For MoPb2 (P6_222), the question is at which thickness of a film with (0001) faces the surface energy reaches 0.889 J/m², within 0.008 J/m². Calculations with PBEsol in the unnamed code answer it one run at a time. Only the following settings can be computed: 7.6, 10.1, 12.6 and 15.1 Å.

The search opens at 15.1 Å, with a result of 0.737 J/m². The first run already used a setting at one end of the available range, and its result came out too low. That leaves only settings on one side to try, so the next run uses 10.1 Å. It gives 0.793 J/m². The last step went the right way but not far enough, so the next run is at 7.6 Å, further on. It gives 0.893 J/m². That result lies within the tolerance, and the search ends here, after three runs.